**ZrNiSi2 (Pmn2_1): the biaxial strain in the (001) plane required for a given density**

The biaxial strain in the (001) plane at which the density of ZrNiSi2 (Pmn2_1) reaches 5.961 g/cm³, within 0.005 g/cm³, was determined by calculations with MACE-MPA-0 in MACE. The answer has to be looked for among -1, -0.5, 0, +0.5 and +1 %, since runs are possible at these settings only.

A first run was made at 0 % and gave 5.990 g/cm³. So far the value is too high. The next setting, +0.5 %, was picked on the side indicated by the fact that stretching a crystal usually lowers its density, and it gave 5.964 g/cm³. With this result the target of 5.961 g/cm³ is reached within the tolerance, and the search was ended after two runs.